You want to know which of 13 crystals of space group P4/mmm comes to a mean nearest-neighbour distance of 2.1207 Å, give or take 0.0400 Å. I work through them one at a time with SevenNet-l3i5 in SevenNet. The table below lists the mean atomic mass of each candidate, which is already known.

```
candidate   mean atomic mass (u)
Eu2TeS                     115.9
HgPt5P                     172.4
Ca2NbRuO6                   37.0
LaAl2FeO6                   34.5
Fe5Co4Pt                    71.0
ZrSn2Pb3O9                  72.9
NaAgO                       49.0
Ti4Co5Pt                    68.1
LuMg2TaO6                   50.1
CaPdO2                      44.6
NaAs                        49.0
AlGaCo2                     53.6
Nb3SnPb2O9                  63.7
```

Among crystals of space group P4/mmm, a higher mean atomic mass mostly goes with a larger mean nearest-neighbour distance, according to earlier results. That guides which candidate I try. For Eu2TeS, the first candidate, the mean nearest-neighbour distance comes out at 3.1349 Å. Since the result lies above the target, I pick LaAl2FeO6, whose mean atomic mass is lower at 34.5 u. It gives 1.9994 Å. A linear estimate places the target at a mean atomic mass near 43.2 u. Among the remaining crystals, CaPdO2 with 44.6 u is closest. It gives 2.1749 Å. From the last two results, a straight line gives about 41.5 u for the mean atomic mass. I take Ca2NbRuO6 (37.0 u), the nearest candidate left, and get 2.1178 Å. The search ends with Ca2NbRuO6 at 2.1178 Å, after four runs.